# Selecting among crystals that contain silicon by band gap

Which of 12 crystals that contain silicon reaches a band gap of 1.29 eV, within 0.20 eV? Candidates are calculated one after another with HSE06 in the unnamed plane-wave code. All structures had been relaxed with PBE before these calculations.

Mean atomic mass is already known for each candidate:

| candidate | structure | mean atomic mass (u) |
|---|---|---|
| SiSn3Se8 | Pmmm | 84.7 |
| Si5GeN8 | Pm | 23.2 |
| VCoSi | half-Heusler | 46.0 |
| MoSiH2O6 | R-3 | 22.2 |
| Si3Ge | C2/m | 39.2 |
| Si2SnO6 | C2 | 30.1 |
| Si4SnC5 | R3m | 29.1 |
| SiGeSn4C4 | I-4 | 62.4 |
| SiC | R-3m | 20.0 |
| Si2GeSn | Pmm2 | 61.9 |
| Si3Ge2 | Imm2 | 45.9 |
| SiC11 | Cm | 13.4 |

Earlier results for crystals that contain silicon show that those with a higher mean atomic mass mostly have a smaller band gap. This guides the choice of the next candidate.

Starting with MoSiH2O6, the calculated band gap is 2.44 eV. Si2SnO6 follows, chosen for its higher mean atomic mass of 30.1 u. Result: 5.05 eV. The result for Si2SnO6 moved away from the target, against the rule of thumb. Mean atomic mass is not the only factor. To bring the value down, SiSn3Se8 (mean atomic mass 84.7 u, so higher) is tried: 0.00 eV. A straight-line estimate gives a mean atomic mass of about 70.8 u. Of the remaining candidates, SiGeSn4C4 at 62.4 u is nearest. Result: 1.38 eV. This is close enough to 1.29 eV. The crystal sought has been found after four runs.